The task is to find the uniaxial strain along z at which the volume per atom of K3Sb (P6_3/mmc) reaches 40.6 Å³, within 0.1 Å³, using PBEsol calculations in the unnamed plane-wave code. The available settings were limited to -3, -2.25, -1.5, -0.75 and 0 %.

With the setting at 0 %, the first result is 41.8 Å³. It is known that stretching a crystal usually gives it more volume. With the current value too high, this points to −0.75 %, and the result there is 41.5 Å³. A straight line through the last two runs reaches the target at about −3.00 %. The nearest available setting is −3 %, which gives 40.6 Å³. This is within the tolerance, and the search ends after three runs.